Exercise: which of 11 crystals that contain tin has a mean nearest-neighbour distance of 1.9793 Å, within 0.0400 Å? The mean nearest-neighbour distance is calculated with rev-vdW-DF2 in VASP, one candidate at a time. The mean atomic mass of each candidate is already known. It is listed below.

```json
[
  {"candidate": "PtSnSe3S", "structure": "C2/m", "mean atomic mass (u)": 97.13},
  {"candidate": "WSnSe2S2", "structure": "P3m1", "mean atomic mass (u)": 87.44},
  {"candidate": "ZrSn3Se4S4", "structure": "P-3m1", "mean atomic mass (u)": 74.29},
  {"candidate": "Ge4SnSeS4", "structure": "R3m", "mean atomic mass (u)": 61.64},
  {"candidate": "Cu2GeSnO4", "structure": "P4mm", "mean atomic mass (u)": 47.80},
  {"candidate": "Sn5PbO8", "structure": "P-1", "mean atomic mass (u)": 66.34},
  {"candidate": "HgSnTeS", "structure": "Pmn2_1", "mean atomic mass (u)": 119.74},
  {"candidate": "SnO", "structure": "rock salt", "mean atomic mass (u)": 67.35},
  {"candidate": "Cd2SnTe2Se", "structure": "P3m1", "mean atomic mass (u)": 112.95},
  {"candidate": "GeSnPb2C2", "structure": "P3m1", "mean atomic mass (u)": 104.96},
  {"candidate": "Sn2Sb2Te5", "structure": "R3m", "mean atomic mass (u)": 124.33}
]
```

What do earlier results tell us? For crystals that contain tin, the mean nearest-neighbour distance is mostly larger when the mean atomic mass is higher. We pick candidates with this in mind.

We start with GeSnPb2C2. The result is 2.3296 Å. We are too high. A crystal with a lower mean atomic mass should help. ZrSn3Se4S4 has 74.29 u and gives 2.6526 Å. The value for ZrSn3Se4S4 went away from the target. The mean atomic mass is clearly not the only factor. The search continues. We are too high. A crystal with a lower mean atomic mass should help. Cu2GeSnO4 has 47.80 u and gives 1.9951 Å. This crystal is the one we were looking for.